This search looks for the shear strain between [1-100] and [11-20] that brings the Fermi velocity of PtSe2 (CdI2 type) to 3.49 ×10⁵ m/s. A deviation of up to 0.01 ×10⁵ m/s is accepted. All runs use OFR2 in VASP 6.6.1. Structural relaxation was done separately, using r2SCAN+D3(BJ). The set of possible settings was limited to 0, +1.8, +3.6 and +5.4 %.

At +5.4 %, the calculation yields 3.60 ×10⁵ m/s. Since the first setting lies at one end of the range, a result that is too high leaves only one side open. The search moves to +1.8 %. This run gives 3.46 ×10⁵ m/s. The target lies between the results at +1.8 % and +5.4 %. The next run is at +3.6 %, between them. It gives 3.51 ×10⁵ m/s. The search ends without a match. The target of 3.49 ×10⁵ m/s lies between the results for +1.8 % and +3.6 %. Neither result is within the tolerance. The best available setting is +3.6 %, which gives 3.51 ×10⁵ m/s. Linear interpolation places the target near +2.9 %.